# On the thickness of a film with (001) faces required for a prescribed minimum direct gap of Na3AsS4 (I-43m)

We determine the thickness of a film with (001) faces at which the minimum direct gap of Na3AsS4 (I-43m) reaches 1.50 eV to within 0.03 eV, using LDA calculations performed with CP2K 2026.2. The geometries used here were obtained from an earlier relaxation with PBEsol. In the present work, only the settings 7, 10.5, 14 and 17.5 Å were accessible to calculation.

The first run, at 7 Å, gives 2.04 eV. A result that is too high at the outermost setting leaves only one direction open. The subsequent run therefore used 14 Å, for which the value was 1.50 eV. This value lies within the tolerance, and the search therefore ends after two runs.